A target density of states near the Fermi level among films with (100) faces that contain arsenic

The search covers 10 films with (100) faces that contain arsenic. Target: a density of states near the Fermi level of 0.457 states/eV per atom, within 0.020 states/eV per atom. Each candidate is calculated in turn, with r2SCAN in VASP.

Each candidate has a mean nearest-neighbour distance from earlier calculations. These are listed below.

```json
[
  {"candidate": "SrCu2As2(100)", "crystal structure": "I4/mmm", "film": "6.2 Å", "mean nearest-neighbour distance (Å)": 2.5463},
  {"candidate": "ZrCuSiAs(100)", "crystal structure": "P4/nmm", "film": "3.6 Å", "mean nearest-neighbour distance (Å)": 2.4708},
  {"candidate": "NbAsP(100)", "crystal structure": "C2/m", "film": "11.9 Å", "mean nearest-neighbour distance (Å)": 2.4458},
  {"candidate": "Cu2As(100)", "crystal structure": "P4/nmm", "film": "9.4 Å", "mean nearest-neighbour distance (Å)": 2.4192},
  {"candidate": "In3AsP2(100)", "crystal structure": "I4/mmm", "film": "5.9 Å", "mean nearest-neighbour distance (Å)": 2.7131},
  {"candidate": "MoAs2(100)", "crystal structure": "C2/m", "film": "3.9 Å", "mean nearest-neighbour distance (Å)": 2.5370},
  {"candidate": "YCuAs2(100)", "crystal structure": "P4/nmm", "film": "3.9 Å", "mean nearest-neighbour distance (Å)": 2.5593},
  {"candidate": "NiAs2(100)", "crystal structure": "Pnnm", "film": "9.5 Å", "mean nearest-neighbour distance (Å)": 2.2929},
  {"candidate": "SrPd2As2(100)", "crystal structure": "I4/mmm", "film": "6.5 Å", "mean nearest-neighbour distance (Å)": 2.6244},
  {"candidate": "TaSiAs(100)", "crystal structure": "P4/nmm", "film": "7.0 Å", "mean nearest-neighbour distance (Å)": 2.5602}
]
```

The choice is guided by earlier results for films with (100) faces that contain arsenic. There, a larger mean nearest-neighbour distance usually means a higher density of states near the Fermi level.

The first candidate is NiAs2(100). Its density of states near the Fermi level comes out at 0.286 states/eV per atom.

That is too low. The next candidate has a larger mean nearest-neighbour distance: NbAsP(100), at 2.4458 Å. It gives 0.255 states/eV per atom.

NbAsP(100) breaks the rule of thumb. Its result lies further from the target. So the mean nearest-neighbour distance is not all that counts. Since the last result is too low, YCuAs2(100) is chosen next for its larger mean nearest-neighbour distance of 2.5593 Å. The calculation gives 0.242 states/eV per atom.

The rule of thumb fails for YCuAs2(100). The result moved away from the target. The mean nearest-neighbour distance is only a partial guide. Since we are below the target, the next candidate should have a larger mean nearest-neighbour distance. We choose In3AsP2(100), whose mean nearest-neighbour distance is 2.7131 Å, and get 0.708 states/eV per atom.

The linear estimate calls for a mean nearest-neighbour distance near 2.6303 Å. The closest remaining candidate is SrPd2As2(100), with 2.6244 Å. The result is 0.446 states/eV per atom.

This crystal fits the requirement. No further candidates are needed.